This section seeks the thickness of a film with (001) faces at which InN (rock salt) attains a mean nearest-neighbour distance of 2.3318 Å, to within 0.0010 Å, using optB88-vdW as implemented in SIESTA 5.4.2. Calculations are available only at 4.7, 9.3, 14 and 18.6 Å, so the answer can be given only in terms of these settings.

A first calculation at 14 Å gives a value of 2.3548 Å. Since the result is too high and the direction of change is not yet known, a second run is carried out at 4.7 Å, which yields 2.3315 Å. The run at 4.7 Å, with 2.3315 Å, meets the target of 2.3318 Å, and the search ends after two runs.